For Sb4Te3S3 (single layer), a film height of 7.31 Å is wanted, with a tolerance of 0.01 Å. The biaxial strain in its plane is changed from run to run, and the film height is calculated each time with PBE in GPAW 26.7.0. The choice of settings is limited, since a run can be set up only at 0, +0.5, +1 and +2 %.

The search is started at 0 %, where 7.43 Å is obtained.

The first run was made at an end of the range, and the value obtained was too high. Only the settings on one side therefore remain, so +1 % is tried next. It gives 7.37 Å.

By a linear estimate through the last two points, about +2.00 % would be needed. The run is therefore made at +2 %, the nearest available setting, and gives 7.31 Å.

The difference from the target, 7.31 Å, is now within the tolerance, so the search can be ended.

In the following table, the runs are shown in the sequence in which they were made.

| strain (%) | height (Å) |
|---|---|
| 0 | 7.43 |
| 1 | 7.37 |
| 2 | 7.31 |